Which of 12 crystals of the Cu3Au type that contain rhodium has a lattice parameter a of 3.952 Å, within 0.005 Å? Each candidate is calculated in turn. The calculations use MACE-MPA-0 in MACE. The mean atomic mass of every candidate is already known. It is listed below.

| candidate | mean atomic mass (u) |
|---|---|
| Al3Rh | 46.0 |
| HfRh3 | 121.8 |
| TaRh3 | 122.4 |
| Co3Rh | 69.9 |
| AuRh3 | 126.4 |
| NbRh3 | 100.4 |
| CrRh3 | 90.2 |
| VRh3 | 89.9 |
| Rh3Ru | 102.5 |
| Pd3Rh | 105.5 |
| TiRh3 | 89.1 |
| RhRu3 | 101.5 |

Among crystals of the Cu3Au type that contain rhodium, a higher mean atomic mass mostly goes with a larger lattice parameter a. Earlier results show this. The choice of candidate follows from it.

First candidate: NbRh3. The calculation gives 3.911 Å. The result is below the target. So a crystal with a higher mean atomic mass comes next: Pd3Rh, at 105.5 u. It yields 3.923 Å. The last two results suggest, on a straight line, a mean atomic mass of about 117.8 u. The nearest candidate still open is HfRh3 (121.8 u). Its result is 3.955 Å. This crystal is the one sought. The search ends.